Adjusting biaxial strain in the (0001) plane to reach a target mean nearest-neighbour distance in HfMo2N3 (P-6m2)

At which biaxial strain in the (0001) plane does HfMo2N3 (P-6m2) have a mean nearest-neighbour distance of 2.2153 Å, to within 0.0008 Å? Calculations with r2SCAN in VASP are used to answer this. Runs are possible only at the following settings: -2.4, -1.2, 0, +1.2 and +2.4 %.

The search begins at +2.4 %, which gives 2.2174 Å.
Our value at this stage is too high, and stretching a crystal usually moves its atoms apart. The next setting is therefore +1.2 %, with a result of 2.2155 Å.
The search is complete after two runs, since the value meets the tolerance.